Aim: among 14 crystals that contain oxygen, find one with a Young's modulus of 197.6 GPa, within 7.0 GPa. Candidates are calculated one by one with SevenNet-l3i5 in SevenNet 0.13.0. The table lists the formation energy of each candidate, as known from earlier calculations.

```
candidate             formation energy (eV/atom)
MgZnGa4O8 (F-43m)                          -1.95
BaLaRu2O6 (Fm-3m)                          -1.84
CaHf4Zn2SnO12 (Immm)                       -2.75
Ba3Mg2ZnB3O9F3 (R3)                        -2.85
LuAlGa2O6 (R3)                             -2.53
BaSrCuO3 (Imm2)                            -2.00
Sr2NbRuO6 (P4/mmm)                         -2.32
ZrHfSiGeO8 (I-4)                           -2.80
HfZnIn2O6 (R-3)                            -2.02
Zr3HfO8 (P1)                               -3.40
Na2HIO (Pnma)                              -1.34
Sc4Ti3O12 (R-3)                            -3.24
Bi8Te3SeO8 (C2/m)                          -0.92
TiAlO3 (R3c)                               -2.86
```

Earlier results for crystals that contain oxygen show that a higher formation energy mostly goes with a lower Young's modulus, which guides the choice. The search starts with Bi8Te3SeO8, which gives 65.6 GPa. Since the result falls short of the target, the next candidate is chosen with a lower formation energy. This is Sr2NbRuO6, with a formation energy of -2.32 eV/atom, and its calculation yields 177.3 GPa. A straight line through the two latest results reaches the target at a formation energy of about -2.57 eV/atom. Next is LuAlGa2O6, the closest left at -2.53 eV/atom, giving 196.3 GPa. With this result the search has found its crystal, after three runs.